Finding the biaxial strain in the (10-10) plane at which ScAlO3 (R32) reached the density we wanted

The question was at which biaxial strain in the (10-10) plane the density of ScAlO3 (R32) would reach 4.04 g/cm³, within 0.01 g/cm³, and we answered it with PET-OMAD-S calculations in UPET. Only the settings -1.5, -0.75, 0, +0.75 and +1.5 % are admissible for the calculations.

Our first try was at 0 %, which came out at 3.97 g/cm³. At this point the value was too low. We knew that stretching a crystal usually lowers its density, so we moved to −0.75 %, which gave 4.00 g/cm³. Joining the last two results with a straight line pointed to about −1.75 % for the target. The run at −1.5 %, the nearest available setting, gave 4.04 g/cm³. That landed within the tolerance, which ended the search.